## Searching crystals that contain caesium for a target band gap

We search 12 crystals that contain caesium for one with a band gap of 1.2 eV to within 0.2 eV, running LDA calculations in GPAW 26.7.0 one candidate at a time. The crystal structures were relaxed beforehand with PBEsol.

The candidates and their mean atomic mass, which is known in advance, are as follows.

<table>
<tr><th>candidate</th><th>mean atomic mass (u)</th></tr>
<tr><td>CsCdAs3O6 (R3)</td><td>51</td></tr>
<tr><td>Cs4MoPbCl12 (R-3m)</td><td>70</td></tr>
<tr><td>Cs3AgO (P6_3/mmc)</td><td>105</td></tr>
<tr><td>CsPbBr3 (cubic perovskite)</td><td>116</td></tr>
<tr><td>Cs3NbO8 (I-42m)</td><td>52</td></tr>
<tr><td>Cs2CuBiBr6 (P4/mmm)</td><td>102</td></tr>
<tr><td>CsReO4 (I4_1/amd)</td><td>64</td></tr>
<tr><td>CsKHfF6 (P3m1)</td><td>52</td></tr>
<tr><td>CsSbP2O8 (P-3)</td><td>37</td></tr>
<tr><td>Cs2WCl6 (Fm-3m)</td><td>74</td></tr>
<tr><td>Cs4ZrGeCl12 (R-3m)</td><td>62</td></tr>
<tr><td>CsRbW4S12 (F-43m)</td><td>74</td></tr>
</table>

We let earlier results for crystals that contain caesium guide the choice. In those, the ones with a higher mean atomic mass mostly have a smaller band gap. The first candidate is Cs3AgO, with a band gap of 1.5 eV. Since the result is above the target, we pick a crystal with a higher mean atomic mass, namely CsPbBr3 (116 u). It gives 1.3 eV. That lies close enough to 1.2 eV, so this is the crystal the search was meant to find.